Our task is to find, among 11 crystals of space group Cm, a crystal with a shear modulus of 68 GPa, within 6 GPa. Each candidate is calculated in turn with PET-OMAD-S, using UPET.

The following table summarises the mean nearest-neighbour distance for all candidates, as obtained in earlier calculations.

| candidate | mean nearest-neighbour distance (Å) |
|---|---|
| Si2Ge3Pb | 2.4446 |
| Mg2ZnHgTe4 | 2.7153 |
| Zr2WMoN4 | 2.1894 |
| AlB3N4 | 1.5972 |
| ZnCdHgSe3 | 2.5088 |
| Al2Ga2Se5S | 2.4038 |
| Ta2SbPS2 | 2.4836 |
| Si2Ge2PbC | 2.2015 |
| Bi3SbTe5Se | 3.0075 |
| Si3Ge11 | 2.4133 |
| Mg2TeS | 2.5411 |

Within crystals of space group Cm, earlier results show that a lower shear modulus is mostly found together with a larger mean nearest-neighbour distance, and we let this guide the choice.

The first candidate is AlB3N4, and the calculation gives a shear modulus of 213 GPa.

As the last result is too high, we pick Al2Ga2Se5S, whose mean nearest-neighbour distance of 2.4038 Å is larger, and find 24 GPa.

The straight line through the two most recent results reaches the target at a mean nearest-neighbour distance of about 2.2160 Å. Choosing the nearest remaining crystal, Si2Ge2PbC with 2.2015 Å, we find 25 GPa.

To raise the result, a candidate with a smaller mean nearest-neighbour distance is selected: Zr2WMoN4 (2.1894 Å), giving 163 GPa.

So the search comes to an end without finding the crystal. If the guiding rule holds, its mean nearest-neighbour distance ought to lie between 2.1894 Å and 2.2015 Å, and the results gathered so far agree with that, but no candidate we have not yet tried has a mean nearest-neighbour distance in this range. The closest value we obtained was 25 GPa, for Si2Ge2PbC.